The aim is to find the strain along [100] under uniaxial stress at which NiAuSn (I4/mmm) has a uniaxial stress of -0.6 GPa, to within 0.1 GPa. Calculations use SevenNet-0 in SevenNet 0.13.0. The available runs cover -1.5, -0.75, +0.75 and +1.5 % and no other settings.

A first run at -1.5 % yields -1.3 GPa. Setting -0.75 % is tried next and gives -0.6 GPa. The choice follows from the last result being too low, since more stretching needs more tensile stress. The result is close enough to -0.6 GPa, and no further runs are needed.